# Pressure needed for a target mean nearest-neighbour distance in SiC (P6_3mc)

SiC (P6_3mc): vary pressure until the mean nearest-neighbour distance is 1.868 Å (tolerance 0.001 Å). Calculated with PBEsol using Quantum ESPRESSO. Runs are available only at 0, 2, 4 and 6 GPa.

At 0 GPa: 1.884 Å. 2 GPa was chosen next because pressure usually brings the atoms closer together and the value so far is too high. It gives 1.879 Å.

Estimate by straight line: 6.4 GPa. Next run at 6 GPa: 1.868 Å. That meets the tolerance. No further runs needed.